This exercise finds the share of Ru replaced by Co giving AlRu (CsCl type) a longitudinal speed of sound of 6.898 km/s, within 0.040 km/s. All runs are PET-OMAD-S calculations in UPET. The calculations can be set up for the following settings and no others: 0, 25, 50, 75 and 100 %.

Starting at 25 % gives 6.711 km/s. Too low, but a single point does not tell the direction. The second run, at 0 %, gives 6.453 km/s. A straight line through the last two runs reaches the target at about 43 %. The nearest available setting is 50 %, which gives 6.906 km/s. The value is close enough to the target, so the search ends after three runs.